At what strain along the line at right angles to a shortest lattice vector under uniaxial stress does the minimum direct gap of As2S3 (single layer) reach 2.20 eV, to within 0.01 eV? Calculations with PBE+D4 in VASP answer the question. The crystal structures had already been relaxed with PBEsol before these calculations were made. Any answer has to come from a short list, since runs are available at -2, -1, 0, +1 and +2 % and nowhere in between.

The first run, at -2 %, gives 2.23 eV.

The search began at an extreme setting, and the result came out too high. That leaves settings on one side only. Trying -1 % next gives 2.22 eV.

The linear estimate from the two latest runs is about +1.0 %. Running at +1 %, the nearest possible setting, gives 2.17 eV.

On a straight line through the last two points, the target falls at about -0.2 %. The closest setting we can use is 0 %, and it yields 2.20 eV.

That is within the tolerance, so the search stops here.